# Lattice parameter c of CaSnB2O6 (R-3) as a function of pressure

The goal is the pressure at which CaSnB2O6 (R-3) has a lattice parameter c of 15.4232 Å, to within 0.0500 Å. Runs use PET-OMat-S in UPET 0.3.1. Settings available for runs: 0, 3, 6 and 12 GPa. Intermediate values are not covered.

At 3 GPa, the calculation gives 16.0697 Å. Pressure usually shortens the lattice parameters. With the value so far too high, the search continues at 6 GPa, which yields 15.8380 Å.

From a linear estimate the target lies at about 11.4 GPa. Running at the nearest setting, 12 GPa, yields 15.3991 Å. That is close enough to the target of 15.4232 Å, and no further runs are needed.